This section looks for a minimum direct gap of 0.97 eV among 10 films that contain silicon, with a tolerance of 0.08 eV. Calculations use PBE in the unnamed code and are done one by one. For each candidate, the mean nearest-neighbour distance from earlier calculations is shown in the table.

```json
[
  {"candidate": "SnSiO4(100)", "crystal structure": "P-42_1m", "film": "11.3 Å", "mean nearest-neighbour distance (Å)": 1.7759},
  {"candidate": "TiSiO4(100)", "crystal structure": "Cmmm", "film": "15.7 Å", "mean nearest-neighbour distance (Å)": 1.8050},
  {"candidate": "ZnSiN2(11-20)", "crystal structure": "P3m1", "film": "10.7 Å", "mean nearest-neighbour distance (Å)": 1.7747},
  {"candidate": "SiGeN2O(001)", "crystal structure": "P2_1", "film": "9.7 Å", "mean nearest-neighbour distance (Å)": 1.7092},
  {"candidate": "MgSiO3(001)", "crystal structure": "C2/m", "film": "22.2 Å", "mean nearest-neighbour distance (Å)": 1.7067},
  {"candidate": "SiGeSnN4(010)", "crystal structure": "P2_1/m", "film": "6.3 Å", "mean nearest-neighbour distance (Å)": 1.7734},
  {"candidate": "Al4SiC2(11-20)", "crystal structure": "–", "film": "7 Å, Si at the surface", "mean nearest-neighbour distance (Å)": 2.0372},
  {"candidate": "Si2N2O(010)", "crystal structure": "Cmc2_1", "film": "11.1 Å", "mean nearest-neighbour distance (Å)": 1.6600},
  {"candidate": "Si3Ge3Sn2C2(010)", "crystal structure": "Cm", "film": "3.8 Å", "mean nearest-neighbour distance (Å)": 2.0463},
  {"candidate": "SiGe2Sn3C6(010)", "crystal structure": "Cm", "film": "15.3 Å", "mean nearest-neighbour distance (Å)": 1.9824}
]
```

Earlier data on films that contain silicon show a trend. A larger mean nearest-neighbour distance mostly comes with a smaller minimum direct gap.

A first calculation on Si2N2O(010) gives 3.19 eV. Too high. Next is SiGe2Sn3C6(010), whose mean nearest-neighbour distance is larger at 1.9824 Å. The result is 0.66 eV. Too low. Next is TiSiO4(100), whose mean nearest-neighbour distance is smaller at 1.8050 Å. The result is 0.95 eV. This crystal is the one that was looked for.